Using UPET with PET-OMat-S, we go through 12 crystals of space group Cm that contain nitrogen, one at a time, to find a density of 7.695 g/cm³ within 0.300 g/cm³. Here are the candidates together with their known mean atomic mass.

| candidate | mean atomic mass (u) |
|---|---|
| Ga2In3N5 | 55.39 |
| Zr7HfC3N5 | 57.70 |
| Zr2HfTiN4 | 58.10 |
| Al5InAs2N4 | 37.97 |
| Al3B5N8 | 15.44 |
| YSc2InN4 | 43.71 |
| Zr3Hf2TiN4 | 73.45 |
| Ti2CN | 30.44 |
| TaMo2CN2 | 68.81 |
| AlGaIn4N6 | 53.34 |
| Ta2NbCN2 | 82.47 |
| YScInN3 | 48.45 |

Earlier results for crystals of space group Cm that contain nitrogen show that those with a higher mean atomic mass mostly have a higher density. We use this to guide the choice.

Our first calculation is for YSc2InN4, and it gives a density of 5.704 g/cm³. The value falls short, so we look for a higher mean atomic mass. Zr2HfTiN4 has 58.10 u and gives 8.421 g/cm³. Drawing a straight line through the two latest results suggests a mean atomic mass of about 54.25 u. The closest remaining candidate is AlGaIn4N6 (53.34 u), which gives 6.202 g/cm³. From a straight line through the last two points, the target should sit at a mean atomic mass of about 56.54 u. Ga2In3N5, at 55.39 u, is the closest one left and gives 6.460 g/cm³. Since the result is below the target, we pick a crystal with a higher mean atomic mass, namely Zr7HfC3N5 (57.70 u). It gives 7.713 g/cm³. This crystal is the one we were looking for, and the search stops here.